At which biaxial strain in the (0001) plane does the volume per atom of InGaZnO4 (R3m) reach 12.16 Å³, within 0.02 Å³? Calculations with PET-OMat-S+D3(BJ) in UPET are used to answer this question. Within this study, a crystal can be computed at -1.6, -0.8, 0, +0.8 and +1.6 % only.

The search begins at 0 %, where the result is 11.96 Å³. It is well established that stretching a crystal usually gives it more volume. As the current result was too low, the setting +0.8 % was the sensible next choice, and it returned 12.05 Å³. A linear estimate from the two most recent results points to roughly +1.78 %. The closest setting that can be used is +1.6 %, and it yields 12.15 Å³. That is close enough to the target of 12.16 Å³, so the search stops after three runs.